Tuning the density of Co3RuSi4 (R3) by biaxial strain in the (0001) plane

This search finds the biaxial strain in the (0001) plane for which Co3RuSi4 (R3) reaches a density of 7.136 g/cm³, with a tolerance of 0.010 g/cm³. Runs use PBE in VASP 6.6.1. Permitted settings for the runs are -1.5, -0.75, 0, +0.75 and +1.5 %. Intermediate values are not available.

Starting at 0 % gives 7.002 g/cm³. The value is too low. Since stretching a crystal usually lowers its density, the next run uses -1.5 %, which gives 7.130 g/cm³. The target is met within the tolerance, which ends the search.